The question here is at which biaxial strain in the (001) plane the density of TaNbAsP (Imm2) reaches 9.834 g/cm³, within 0.010 g/cm³. I answered it with MACE-MPA-0 calculations in MACE 0.3.16. Keep in mind that we can run it at -3, -2, -1 and 0 %, and at no other setting.

The first run was at -2 %, with a result of 9.742 g/cm³. The value so far is too low. Since stretching a crystal usually lowers its density, the next setting belongs on the side that corrects this, so I tried -3 %, which gives 9.831 g/cm³. This result is close enough to 9.834 g/cm³, so no further runs are needed. The search took two runs in total.